Search over biaxial strain in the (001) plane for a set band gap of YNbO4 (P2_1/c)

Target: a band gap of 2.61 eV for YNbO4 (P2_1/c), within 0.01 eV. To get there, the biaxial strain in the (001) plane is changed and each run is calculated in VASP 6.6.1 with r2SCAN. The available settings are -1.2, 0, +1.2 and +2.4 %, and no others can be run.

Beginning with +2.4 %, the value comes out at 2.64 eV.

Too high on the first run, which already used an extreme setting. The remaining choices all lie on one side. Trying 0 %: 2.58 eV.

On a linear estimate the target lies at about +1.2 %. The closest setting that can be run is +1.2 %: 2.61 eV.

Target reached, and the search ends after three runs.